For WMoSe4 (Pmma), we look for the biaxial strain in the (100) plane that gives a density of 8.051 g/cm³, accepting a deviation of 0.020 g/cm³. The runs are done with VASP at the PBE+D3(BJ) level. Each run must use one of the settings 0, +1, +2 and +3 %. Other settings are not available.

The starting point is 0 %, with a result of 8.321 g/cm³. Known from physics: stretching a crystal usually lowers its density. With the current value too high, the search moves to +1 % and obtains 8.189 g/cm³. Drawing a straight line through the last two results, we expect the target near +2.0 %. The closest setting we can use is +2 %. It gives 8.060 g/cm³. With this, the target of 8.051 g/cm³ is met within the tolerance, and the search stops.